Calculations with G0W0@PBE, run in VASP, were used to find the pressure that brings the band gap of GaP (R-3m) to 1.102 eV, allowing a deviation of 0.008 eV. The geometries are taken from an earlier relaxation carried out with LDA. Calculations for this entry are available only at 0, 4, 8 and 12 GPa.

The search begins at 0 GPa, where the result is 1.261 eV. Too high at the extreme setting, so the next run moves inward. At 4 GPa the result is 1.213 eV. A linear estimate from the last two results puts the target near 13.3 GPa, so the next run is at 12 GPa, the closest setting available, and gives 1.103 eV. This result lies within the tolerance, and the search ends.

Below, the same runs are set out one per row, following the order in which they were made.

| pressure (GPa) | band gap (eV) |
|---|---|
| 0 | 1.261 |
| 4 | 1.213 |
| 12 | 1.103 |